### Finding the pressure that gives CoNi3SiGe (P3m1) its wanted lattice parameter c

The aim is to find the pressure at which CoNi3SiGe (P3m1) attains a lattice parameter c of 5.0122 Å, to within 0.0040 Å. Calculations with MACE-MPA-0 in MACE provide the answer. Runs are available at 0, 3, 6 and 9 GPa and at no other settings.

Starting at 0 GPa, we find 5.0424 Å. The value so far is too high. Since pressure usually shortens the lattice parameters, the search moves to 6 GPa, which gives 4.9814 Å. From the last two runs, a linear estimate gives about 3.0 GPa. The nearest setting we can use is 3 GPa, which yields 5.0104 Å. That meets the target: at 3 GPa, the result is 5.0104 Å, after three runs in all.